The question was which of these 14 films that contain caesium has an ionisation energy of 2.00 eV, give or take 0.20 eV. I ran the candidates one by one with PBE in GPAW 26.7.0. These are the band gaps from earlier calculations, one per candidate.

```
candidate          crystal structure                     film  band gap (eV)
CsLaNF(11-20)                    R3m                    7.7 Å           0.72
CsTl2Cl3(001)                      –  11 Å, Tl at the surface           3.35
Cs2CdF4(001)                  I4/mmm                    7.4 Å           3.96
CsRbAu2Se2(010)                    –  11 Å, Rb at the surface           1.54
Cs2GaAgCl6(11-20)              P-3m1                   11.1 Å           2.18
CsBiF6(11-20)                    R-3                    4.1 Å           3.28
CsGeBr3(11-20)                   R3m                    4.0 Å           2.94
CsRbLu2Se4(010)                 C2/m                    4.2 Å           2.49
CsPbBr3(100)                  I4/mcm                    8.3 Å           2.60
CsKI2(110)                         –   11 Å, K at the surface           3.30
Cs6IClO2(11-20)                P-6m2                    8.1 Å           1.40
Cs2SnCl6(100)                  Fm-3m                    3.8 Å           2.99
Cs2PtC2(11-20)                 P-3m1                    5.8 Å           0.51
Cs3Na6B3S2O7(100)                  –    9 Å, S at the surface           1.66
```

Earlier results help here. For films that contain caesium, those with a larger band gap mostly show a higher ionisation energy. So the band gap guides the search.

The first run was for CsRbLu2Se4(010). It gave an ionisation energy of 4.93 eV. That is too high, so I picked a crystal with a smaller band gap: Cs6IClO2(11-20), at 1.40 eV. It gave 2.56 eV. The result was above the target. So I went to a smaller band gap and chose CsLaNF(11-20) (0.72 eV). That gave 1.96 eV. This one fits, so I stopped here.